Which of 8 crystals that contain carbon has an elastic constant C44 of 59.78 GPa, to within 6.00 GPa? To answer this, the elastic constant C44 is calculated candidate by candidate with optB88-vdW, using VASP.

Values of the volume per atom from earlier calculations are available for all candidates and are listed below.

```
candidate          volume per atom (Å³)
SiC (wurtzite)                     10.5
Se2C (rutile)                      30.1
TaC (zinc blende)                  14.1
CS2 (rutile)                       26.0
HfC (rock salt)                    12.5
HfC (zinc blende)                  16.0
CO2 (rutile)                       13.7
GeCO4 (I-4)                        11.1
```

Among crystals that contain carbon, a larger volume per atom has in earlier results mostly gone together with a lower elastic constant C44. The search uses this to decide which candidate to try.

We begin with CS2, and the calculation gives 3.53 GPa. To raise the value toward the target, a crystal with a smaller volume per atom is chosen next: HfC (zinc blende), at 16.0 Å³, which gives 58.42 GPa. Since the value falls inside the tolerance, the search ends here with this crystal as the one sought.